# Matching a set band gap within a group of crystals of two elements

Which of 10 crystals of two elements has a band gap of 1.845 eV, within 0.100 eV? The band gap is calculated for one candidate at a time, with GLLB-SC in GPAW 26.7.0. The calculations used structures relaxed beforehand with HSE06.

For all candidates, the mean atomic mass is known in advance. The values are as follows.

```
candidate           mean atomic mass (u)
ZnTe (wurtzite)                     96.5
CaC2 (P4_2/mnm)                     21.4
CdS (wurtzite)                      72.2
CdSe (wurtzite)                     95.7
ZnTe (P6_3mc)                       96.5
SiC (zinc blende)                   20.0
BeSe (zinc blende)                  44.0
Si3N4 (P31c)                        20.0
CdTe (wurtzite)                    120.0
BaO (rock salt)                     76.7
```

Among crystals of two elements, a higher mean atomic mass mostly goes with a smaller band gap, according to earlier results. The search made use of this.

The search begins with BaO, which gives 4.570 eV. The result is too high. The next crystal, CdTe, has a higher mean atomic mass of 120.0 u. It yields 1.374 eV. The result is below the target. So the next candidate has a lower mean atomic mass: ZnTe (wurtzite), at 96.5 u. It gives 1.894 eV. This crystal is therefore the one sought.